Finding a crystal with a set shear modulus among crystals that contain indium

Among 13 crystals that contain indium, one with a shear modulus of 47.99 GPa is sought. The tolerance is 2.00 GPa. Candidates are calculated one after another with PET-OMAD-S in UPET.

The following table gives the volume per atom of each candidate. The values come from earlier calculations.

| candidate | volume per atom (Å³) |
|---|---|
| Al2GaIn3N6 (P31m) | 13.091 |
| Na8MgIn3Pb4 (P-6m2) | 29.579 |
| YSc2InN4 (Cm) | 12.303 |
| In2BP3 (P3m1) | 20.538 |
| In5Sb3As2 (R3m) | 32.015 |
| InAg (P6/mmm) | 22.131 |
| AlGa2In2SbAs4 (Cm) | 25.985 |
| In2AgSn2 (I4/mmm) | 23.841 |
| AlGaInAs3 (P3m1) | 24.582 |
| AlInSe3 (P6_3/mmc) | 24.007 |
| AlInBi2 (P3m1) | 34.862 |
| Al2In3SbN4 (Cm) | 16.033 |
| GaIn5Sb6 (P3m1) | 33.590 |

Among crystals that contain indium, a larger volume per atom mostly goes with a lower shear modulus. The search uses this to pick candidates.

1. The first candidate is In5Sb3As2. Its shear modulus comes out as 20.90 GPa.
2. This result is too low. A crystal with a smaller volume per atom is therefore next. This is AlGaInAs3, with a volume per atom of 24.582 Å³. It gives 30.52 GPa.
3. Too low a value calls for a smaller volume per atom. The next candidate is In2BP3, at 20.538 Å³. The result is 30.91 GPa.
4. The value is below the target. The next candidate should have a smaller volume per atom. Al2GaIn3N6 has 13.091 Å³, and it gives 68.85 GPa.
5. By a straight line through the last two points, the target lies near a volume per atom of 17.185 Å³. Of the candidates left, Al2In3SbN4 is closest, with 16.033 Å³. It yields 48.47 GPa.

This is within the tolerance. This crystal is the one sought.